Using PET-OMAD-S in UPET 0.3.1, we look for the biaxial strain in the (111) plane at which the mean nearest-neighbour distance of SrPb3 (Cu3Au type) comes to 3.496 Å, with a tolerance of 0.001 Å. We can only run the calculations at 0, +1, +2 and +3 %.

At +1 %, our first run yields 3.492 Å. The value lies below the target. Since a single run does not tell us the direction, we try +2 % next and obtain 3.488 Å. We fit a straight line to the last two runs and find the target at roughly 0.0 %. Running at 0 %, the nearest available setting, gives 3.496 Å. The result falls within the tolerance, so no further run is needed.